## Finding the biaxial strain in the (0001) plane that sets the minimum direct gap of ScGaN2 (P3m1)

This search looks for the biaxial strain in the (0001) plane at which the minimum direct gap of ScGaN2 (P3m1) comes to 1.411 eV, within 0.050 eV. Each run uses PBE in VASP 6.6.1. Only the values -3, -1.5, 0, +1.5 and +3 % can be sampled in the calculations.

At 0 %, the first run gives 2.172 eV.

The result is above the target. A single run cannot show the direction, so the next run is at -3 %. It gives 2.420 eV.

That step went the wrong way. Turning back, the run at +3 % gives 1.387 eV.

The target is reached at +3 %, where the value is 1.387 eV. This took three runs.

By interpolation, the value would be exactly 1.411 eV at about +2.91 %.